The task is to find, among 13 films with (100) faces, one whose ionisation energy equals 7.970 eV within 0.100 eV. Each candidate is calculated in turn with GPAW 26.7.0 at the PBEsol level.

In the following table, the mean nearest-neighbour distance known from earlier calculations is shown for each candidate.

```
candidate        crystal structure                     film  mean nearest-neighbour distance (Å)
NaAlSi(100)                 P4/nmm                    8.2 Å                                 2.69
NaAs(100)               P2_12_12_1                    5.9 Å                                 2.64
Al3As2P(100)                 I-4m2                    5.9 Å                                 2.40
Sr2TiSnO6(100)                I4/m                    8.4 Å                                 2.04
ZrGeO4(100)                  I-4m2                    7.6 Å                                 1.88
BPS4(100)                      I-4                    5.3 Å                                 1.93
RbAuS(100)                       –  10 Å, Au at the surface                                 2.65
KC(100)                       Immm                   11.7 Å                                 2.09
SrAgSF(100)                 P4/nmm                    4.0 Å                                 2.43
Al2In3As5(100)                Imm2                    6.3 Å                                 2.52
SrCaTi2O6(100)               I-42m                    8.1 Å                                 1.98
TiO2(100)                   rutile                    4.6 Å                                 1.82
Na2CdSnTe4(100)              I-42m                   12.3 Å                                 2.93
```

Among films with (100) faces, those with a larger mean nearest-neighbour distance have mostly been found to have a lower ionisation energy. The choice is guided accordingly.

The first crystal calculated is NaAs(100), with an ionisation energy of 3.675 eV.

Since the result is too low, a smaller mean nearest-neighbour distance is required. The candidate TiO2(100) (1.82 Å) gives 8.014 eV.

The target, 7.970 eV, is met by this crystal, which is therefore the one sought.